Target: a formation energy of −2.5486 eV/atom, within 0.1000 eV/atom. Candidates: 17 crystals of four elements. Each is calculated in turn with PBE in GPAW. Earlier calculations give the mean nearest-neighbour distance of each candidate:

| candidate | structure | mean nearest-neighbour distance (Å) |
|---|---|---|
| PdPtSiGe | P2_1 | 2.48 |
| TiTaCuRu | F-43m | 2.70 |
| CdHgTeSe | R3m | 2.75 |
| LiTlSnSb2 | P-4m2 | 2.99 |
| Pt3IrSi2Ge2 | Pm | 2.45 |
| MgZrAl2O6 | P4/mmm | 1.97 |
| BaTi2SnO6 | Pmm2 | 1.99 |
| Co3Pd3Si2Ge | P-6 | 2.39 |
| CuSbTeSe | P3m1 | 2.65 |
| Li2ZnSnS4 | Pmn2_1 | 2.39 |
| VZn4AlO8 | P2/m | 1.91 |
| Si2CSO | Cc | 1.80 |
| ScAlGa2Se6 | R3 | 2.57 |
| Sc2AlInN4 | Cmmm | 2.18 |
| ZrHfGe2O8 | I-4m2 | 1.84 |
| Ni2Pd2Pt2Si3 | Amm2 | 2.42 |
| Ga2In6Te7S | Amm2 | 2.86 |

Earlier results for crystals of four elements suggest that a larger mean nearest-neighbour distance usually comes with a higher formation energy. The search uses this.

Ni2Pd2Pt2Si3 comes first. Its formation energy is −0.5700 eV/atom.

Too high. Next comes ZrHfGe2O8, with a smaller mean nearest-neighbour distance of 1.84 Å. Result: −2.5230 eV/atom.

That matches −2.5486 eV/atom within the tolerance. The search stops after two runs.